The aim is to find, among 10 indium vacancies, a crystal with a defect formation energy of 2.549 eV, allowing 0.300 eV. Calculations with PBEsol in VASP 6.6.1 are done for one candidate after another.

Each candidate's outward shift of the neighbours is known from earlier calculations. These values are shown below.

| candidate | crystal structure | defect | mean outward shift of neighbours (Å) |
|---|---|---|---|
| In3SbAs2 | Cm | In vacancy (site 5 of 6), cell of 23 atoms | -0.238 |
| Y3InN4 | Cmmm | In vacancy, cell of 31 atoms | 0.164 |
| AlIn2Sb2N | P3m1 | In vacancy (4-fold site), cell of 23 atoms | -0.493 |
| GaIn3Sb2As2 | Pm | In vacancy (site 1 of 3), cell of 31 atoms | -0.472 |
| In2O3 | Ia-3 | In vacancy (site 1 of 2), cell of 39 atoms | 0.199 |
| GaInBAs3 | P3m1 | In vacancy, cell of 23 atoms | -0.434 |
| InAlSb2 | P-4m2 | In vacancy, cell of 31 atoms | -0.410 |
| InGaZnO4 | R3m | In vacancy, cell of 27 atoms | 0.207 |
| In2Au2BiSb | P-4m2 | In vacancy (site 1 of 2), cell of 23 atoms | 0.059 |
| Al2GaIn3Sb6 | P-4m2 | In vacancy (site 2 of 2), cell of 23 atoms | -0.430 |

For indium vacancies, earlier results indicate that the defect formation energy is mostly higher where the outward shift of the neighbours is larger. This relation helps in choosing which candidate to try. The search starts with the In vacancy in In3SbAs2, whose defect formation energy is found to be 3.070 eV. This is too high, so a crystal with a smaller outward shift of the neighbours is chosen next: the In vacancy in InAlSb2, with an outward shift of the neighbours of -0.410 Å. It gives 2.427 eV. The search thus ends with this crystal, which matches the target of 2.549 eV within the tolerance. In total it took two runs.